## Screening of films with (10-10) faces that contain phosphorus for a target ionisation energy

Among 10 films with (10-10) faces that contain phosphorus, the aim was to find one with an ionisation energy of 5.66 eV within 0.04 eV. The ionisation energy was calculated for one candidate at a time with PBE in the unnamed code. The mean nearest-neighbour distance of each candidate, known from earlier calculations, is listed below.

```
candidate             crystal structure    film  mean nearest-neighbour distance (Å)
LiMgP(10-10)                      P-62m  17.0 Å                                 2.54
Al3In3Sb2AsP3(10-10)               P31m  18.9 Å                                 2.52
In6SbAs2P3(10-10)                  P31m   6.5 Å                                 2.60
AlP(10-10)                     wurtzite  16.8 Å                                 2.35
Ga6Sb3AsP2(10-10)                  P31m  12.5 Å                                 2.46
GaP(10-10)                     wurtzite  16.8 Å                                 2.35
Ga5InAs3P3(10-10)                  P31m  12.0 Å                                 2.41
Al6As5P(10-10)                     P31m  12.0 Å                                 2.43
In6Sb3AsP2(10-10)                  P31m  13.4 Å                                 2.65
AlGa2In3As3P3(10-10)               P31m  18.5 Å                                 2.47
```

The choice was guided by earlier results for films with (10-10) faces that contain phosphorus, in which a larger mean nearest-neighbour distance mostly went with a lower ionisation energy.

1. The initial candidate, Ga5InAs3P3(10-10), gave an ionisation energy of 5.15 eV.
2. The result was too low, so a crystal with a smaller mean nearest-neighbour distance was chosen next: AlP(10-10), with a mean nearest-neighbour distance of 2.35 Å. It gave 5.68 eV.

The search was concluded with AlP(10-10), which yielded 5.68 eV after two runs.